Determination of the share of Ga replaced by In at which AlGa (Pm) attains a target density

Target: a density of 4.80 g/cm³ (tolerance 0.04 g/cm³) for AlGa (Pm), adjusted through the share of Ga replaced by In. Method: PBEsol, the unnamed code. Within this data set, the setting takes the values 0, 25, 50, 75 and 100 % only.

At 25 %, the first calculation yields 4.99 g/cm³. This is above the target. A single run does not show which direction to take, so a second run was made at 50 %, giving 5.17 g/cm³. The last step went in the wrong direction, so the next run was made on the other side, at 0 %. It gives 4.80 g/cm³. The result agrees with the target of 4.80 g/cm³ within the tolerance, so no further runs were made.